Adjusting biaxial strain in the (001) plane to reach a chosen minimum direct gap for PbS (rock salt)

Aim: find the biaxial strain in the (001) plane at which PbS (rock salt) has a minimum direct gap of 0.723 eV, within 0.010 eV. The runs use HSE06@PBE in GPAW. Before these calculations, all structures were relaxed with PBE. Only -1.5, -0.75, 0, +0.75 and +1.5 % are on offer as run settings.

A first calculation at 0 % comes out at 0.846 eV.

That is too high, and one run does not show which way to go, so a second run is made at −1.5 %. It gives 0.725 eV. That is within the tolerance of the target, so the search stops here after two runs.